# Which share of Sb replaced by As gives Li3Sb (I4/mmm) the wanted lattice parameter b

I looked for the share of Sb replaced by As at which the lattice parameter b of Li3Sb (I4/mmm) comes to 4.402 Å, within 0.010 Å, using PBEsol in the unnamed code. We can only run the calculations at 0, 33.3, 66.7 and 100 %.

Starting at 100 % gives 4.300 Å. With the first run at the limit of the range giving a value that was too low, every remaining setting lies on one side of it. Next in line was 66.7 %, which gave 4.409 Å. This lies within the tolerance of the target, which ends the search. Interpolated between the runs, the value 4.402 Å falls at about 68.8 %.